## A target minimum direct gap and where to find it among crystals that contain nitrogen

The task is to find, among 14 crystals that contain nitrogen, one with a minimum direct gap of 0.7 eV (within 0.1 eV). Candidates are calculated one by one using revPBE in Quantum ESPRESSO. Before the calculations, each structure was relaxed with PBEsol.

For guidance, here is the known mean atomic mass of each candidate.

| candidate | mean atomic mass (u) |
|---|---|
| Li2ZrN2 (P-3m1) | 27 |
| YAl2GaN4 (P-42m) | 34 |
| GaInN2 (P3m1) | 53 |
| Sc3InN4 (I4/mmm) | 38 |
| AlGa2N3 (P6_3mc) | 35 |
| YGa5N6 (Cm) | 43 |
| Li5NCl2 (R-3m) | 15 |
| SrLi4N2 (I4_1/amd) | 20 |
| Sc2InN3 (Immm) | 41 |
| Si3N4 (I-43d) | 20 |
| AlIn2N3 (Imm2) | 50 |
| Al5GaN6 (P3m1) | 24 |
| Ge2SiN4 (Cc) | 33 |
| ScInN2 (P-4m2) | 47 |

The choice is guided by earlier results for crystals that contain nitrogen. There, crystals with a higher mean atomic mass mostly had a smaller minimum direct gap. For Li5NCl2, the first candidate, the calculation gives 2.3 eV. The result is too high. We move to Ge2SiN4, whose mean atomic mass is higher at 33 u, and get 2.8 eV. Ge2SiN4 went the wrong way, which shows that the mean atomic mass alone does not settle it. Since the result is too high, we turn to GaInN2, which has a higher mean atomic mass (53 u). It gives 0.4 eV. The linear estimate is a mean atomic mass of about 50 u. AlIn2N3, whose mean atomic mass is 50 u, comes nearest and gives 0.6 eV. That matches 0.7 eV within the tolerance, so this is our crystal.